The task: among 10 crystals of space group P4/mmm, find one with an elastic constant C13 of 131 GPa, within 5 GPa. Each candidate takes a PET-OMat-S calculation in UPET 0.3.1, run one after another. The table below lists the volume per atom of every candidate, taken from earlier calculations.

```
candidate  volume per atom (Å³)
Fe6CoNi                    11.5
FeAgPd6                    15.3
Ti3NbCu2                   15.6
In2CuSn                    22.7
Ba2CeWS6                   26.1
NbMoN2                     10.6
K3TaBi2O9                  14.8
LaGa5Fe                    19.1
Ti3NbMo4                   16.1
HfVSiC                     14.4
```

Earlier results for crystals of space group P4/mmm show that those with a larger volume per atom mostly have a lower elastic constant C13. We use this to guide the choice. The first candidate is NbMoN2, with an elastic constant C13 of 167 GPa. To come down, we choose HfVSiC, whose volume per atom is larger, at 14.4 Å³. Its result is 52 GPa. A linear estimate from the last two results points to a volume per atom near 11.8 Å³. The closest remaining candidate is Fe6CoNi, at 11.5 Å³, which gives 134 GPa. This is the crystal we were looking for.